In2SeS (single layer): solving for the biaxial strain in its plane that yields a given mean nearest-neighbour distance

This search looks for the biaxial strain in its plane that brings the mean nearest-neighbour distance of In2SeS (single layer) to 2.6189 Å within 0.0010 Å, using VASP with PBE. Only the following settings are available for runs: 0, +0.5, +1 and +1.5 %.

To begin, we calculate at 0 %. The result is 2.6167 Å.

The current result is too low. It is known that stretching a crystal usually moves its atoms apart, so the search continues with +0.5 %. This gives 2.6218 Å.

This search finishes without a setting inside the tolerance. The target of 2.6189 Å sits between the results of the neighbouring settings 0 % and +0.5 %. The better of the two is 0 %, giving 2.6167 Å, and a straight line between them meets the target at roughly +0.22 %.